At which pressure does the lattice parameter c of Na2SnPbO4 (P-6m2) reach 9.33 Å, within 0.02 Å? PBE calculations in GPAW 26.7.0 answer this. Calculations are available only at the following settings: 0, 2.5, 5 and 10 GPa.

A first run is made at 0 GPa. It gives 9.47 Å.
The result is too high, and because pressure usually shortens the lattice parameters, the next setting is 5 GPa. It yields 9.21 Å.
A straight line through the two latest runs gives about 2.7 GPa. Rounded to the nearest setting, 2.5 GPa, the run yields 9.32 Å.
The target of 9.33 Å is thus met within the tolerance, and the search stops here.

The runs described above are listed below in the order in which they were made.

```
pressure (GPa)  c (Å)
0                9.47
5                9.21
2.5              9.32
```